This search goes through 13 crystals that contain gold, one at a time, until one shows a mean nearest-neighbour distance of 2.852 Å within 0.040 Å. Method: PET-OMat-S in UPET. Candidates with their known mean atomic mass:

| candidate | mean atomic mass (u) |
|---|---|
| MnInNiAu (P4_2/mmc) | 106 |
| Fe4Co2AgAu (Pmmm) | 81 |
| CoAu3 (Cu3Au type) | 162 |
| ZnAu3 (Cu3Au type) | 164 |
| CuAu3Sn4 (P-3m1) | 141 |
| InAu2As2P (P3m1) | 115 |
| Cs2InAuCl6 (Pmn2_1) | 79 |
| Cu7Ag4AuSn4 (P-43m) | 97 |
| CuAgAu3Sn3 (P3m1) | 140 |
| RbAuC2N2 (R-3) | 56 |
| LiAu (CsCl type) | 102 |
| KBaAl2Au2 (Cm) | 104 |
| LiAu2H6 (P321) | 45 |

Among crystals that contain gold, a higher mean atomic mass has mostly gone with a larger mean nearest-neighbour distance in earlier results, so that guides which candidate to try. The first candidate is ZnAu3. Its mean nearest-neighbour distance comes out as 2.896 Å. Since the value is too high, CoAu3 is tried next for its lower mean atomic mass of 162 u. It gives 2.860 Å. That matches the target of 2.852 Å within the tolerance. Search done after two runs.